**Searching crystals of two elements for a target effective electron mass**

This search asks which of 11 crystals of two elements has an effective electron mass of 0.28 mₑ, within 0.02 mₑ. We calculate the effective electron mass with PBE+D4 in CP2K, one candidate at a time.

Earlier calculations supply these values of the minimum direct gap for the candidates:

```
candidate,structure,minimum direct gap (eV)
SiO2,rutile,5.15
CdTe,wurtzite,0.73
Li2S,antifluorite,4.40
InP,wurtzite,0.61
GaP,R-3m,1.18
CaO2,I4/mmm,2.88
LiCl,rock salt,6.47
NaBr,rock salt,4.13
RbF,rock salt,5.53
BAs,zinc blende,3.33
Li2O,antifluorite,5.39
```

In earlier results, crystals of two elements whose minimum direct gap is larger mostly show an effective electron mass that is larger. The choice of candidates relies on this.

We start with CdTe, whose effective electron mass comes out as 0.06 mₑ.

Too low, so we choose GaP, whose minimum direct gap is larger at 1.18 eV. Its result is 0.28 mₑ.

That matches the target of 0.28 mₑ within the tolerance, and the search ends after two runs.